# Exercise: the strain normal to the plane of CdSe (wurtzite) as a function of the biaxial strain in the (10-10) plane

Suppose we need CdSe (wurtzite) with a strain normal to the plane of 1.75 %, within 0.20 %. Which biaxial strain in the (10-10) plane achieves this? Calculations with TPSS in VASP will tell. Calculations are available only at the following settings: -2, -1, +1 and +2 %.

To start, we try -2 %, which gives 2.17 %.
So far the result is too high. We know that a crystal that is stretched in a plane usually gets thinner across it. Following that, the next run uses -1 % and yields 1.08 %.
Both neighbours, -2 % and -1 %, miss the target of 1.75 %, although it lies between their results. The nearer is -2 %, with 2.17 %. By linear interpolation, the target would be met at about -1.6 %.